The maximum gap near the Fermi level of point defects in crystals that contain germanium and a search for a target value

Here the question is which of 13 point defects in crystals that contain germanium has a maximum gap near the Fermi level of 1.767 eV, within 0.100 eV. To answer it, I calculate the maximum gap near the Fermi level with LDA in GPAW, one crystal at a time. I start from the distance to the site's neighbours of each candidate, known from earlier calculations:

```
candidate   crystal structure                                           defect  mean distance to neighbours (Å)
Si2Ge                    P3m1                       As-doped, cell of 36 atoms                           2.4341
Si5GeN8                    Pm                        C-doped, cell of 42 atoms                           1.8024
Ge3N4                   I-43d                                         8.33% In                           2.0566
NaGe3P3                Pmc2_1                       Sr-doped, cell of 28 atoms                           3.0568
Si3Ge3N8                   R3                       In-doped, cell of 28 atoms                           2.0359
Si4Ge5Sn                  I-4                       Ga-doped, cell of 30 atoms                           2.4217
GeC7                    P-43m                       Si-doped, cell of 64 atoms                           1.7509
Si7Ge                   P-43m                       Ga-doped, cell of 32 atoms                           2.3773
MgZnGe2O6                  R3                       Al-doped, cell of 40 atoms                           1.9022
SiGeN2O                    Cc                                           25% Al                           1.8174
Cu2GePbS4                 I-4  25% Pt, −1.2% biaxial strain in the (001) plane                           2.4288
GeSb2Te2S2                  –                                  12.5% Sn, sheet                           2.7136
GeO2                   P3_221                                         11.1% Al                           1.7509
```

Earlier results for point defects in crystals that contain germanium show that those with a larger distance to the site's neighbours mostly have a smaller maximum gap near the Fermi level. I use this to guide my choice. The first candidate is In-doped Si3Ge3N8. Its maximum gap near the Fermi level comes out as 2.888 eV. Too high, so the next candidate should have a larger distance to the site's neighbours. I pick Ga-doped Si7Ge, with 2.3773 Å, which gives 0.249 eV. A straight line through the last two results puts the target at a distance to the site's neighbours of about 2.1809 Å. Of the crystals left, Ge3N4 with 8.33% In comes nearest, with 2.0566 Å, and it gives 1.734 eV. This crystal meets the requirement, so no further candidates need to be checked.